Among 12 crystals of space group C2, we seek a crystal whose minimum direct gap equals 2.4 eV to within 0.1 eV. Candidates are calculated one after the other with PBEsol, using GPAW 26.7.0. For each candidate, the table below gives the mean nearest-neighbour distance obtained in previous calculations.

| candidate | mean nearest-neighbour distance (Å) |
|---|---|
| SiSnSe4 | 2.354 |
| AlIn4As3P2 | 2.489 |
| Ge3Sn3N8 | 1.897 |
| ZnCd2S3 | 2.391 |
| ZrHfSn2Se8 | 2.530 |
| Ta2ZnO6 | 1.884 |
| Ti2SiO6 | 1.712 |
| Al6SbAs2P3 | 2.421 |
| Ga3In5Se8 | 2.636 |
| TiSnO4 | 1.860 |
| Zn4SiSn3P8 | 2.351 |
| Al3InHg2Se8 | 2.459 |

In earlier results for crystals of space group C2, the mean nearest-neighbour distance and the minimum direct gap mostly move in opposite directions, a larger mean nearest-neighbour distance corresponding to a smaller minimum direct gap. This trend directs the search. The first calculation, for SiSnSe4, yields a minimum direct gap of 0.9 eV. Too low a result calls for a smaller mean nearest-neighbour distance. The candidate Ge3Sn3N8, at 1.897 Å, gives 0.7 eV. Contrary to expectation, the calculation for Ge3Sn3N8 moves the result away from the target. The mean nearest-neighbour distance is therefore not decisive by itself. The search is continued. Since the value is too low, the search moves to a smaller mean nearest-neighbour distance and takes Ti2SiO6 (1.712 Å), which yields 3.7 eV. The last two results, connected by a straight line, point to a mean nearest-neighbour distance of about 1.792 Å. The next candidate is therefore TiSnO4, whose mean nearest-neighbour distance of 1.860 Å is closest. Its result is 2.4 eV. The crystal sought has thereby been found, after four runs in total.